The question is what biaxial strain in the (10-10) plane brings the Fermi velocity of MoP (WC type) to 5.983 ×10⁵ m/s, give or take 0.005 ×10⁵ m/s. It is settled by PBE calculations in VASP. Runs are possible only at -3, -2, -1 and 0 %.

At 0 %, the first calculation gives 6.004 ×10⁵ m/s. Since the first run sat at the edge of the available settings and its value was too high, the remaining settings all lie on one side. Of these, -2 % is tried next and gives 5.940 ×10⁵ m/s.

On a linear estimate the target lies at about -0.7 %. The nearest setting that can be used is -1 %. It gives 5.986 ×10⁵ m/s. That is within the tolerance, so the search ends here.

Table of runs, in order of calculation.

<table>
<tr><th>strain (%)</th><th>mean Fermi velocity (×10⁵ m/s)</th></tr>
<tr><td>0</td><td>6.004</td></tr>
<tr><td>-2</td><td>5.940</td></tr>
<tr><td>-1</td><td>5.986</td></tr>
</table>